## On the pressure required for a given lattice parameter c of ZrHfCl6 (P312)

At what pressure does the lattice parameter c of ZrHfCl6 (P312) reach 5.8563 Å, to within 0.0200 Å? This question is addressed here by calculations with PBE+D3(BJ) in VASP. The set of settings at which calculations were possible is limited to 0, 1.5, 3, 4.5 and 6 GPa.

At 0 GPa, the initial run yields 6.0381 Å.

Given that the present result is too high, and given that pressure usually shortens the lattice parameters, the appropriate next setting is 3 GPa. It gives 5.7277 Å.

A linear estimate from the last two runs places the target near 1.8 GPa. The closest setting that can be used is 1.5 GPa, and there the value is 5.8439 Å.

The result is therefore within the tolerance, and the search concludes.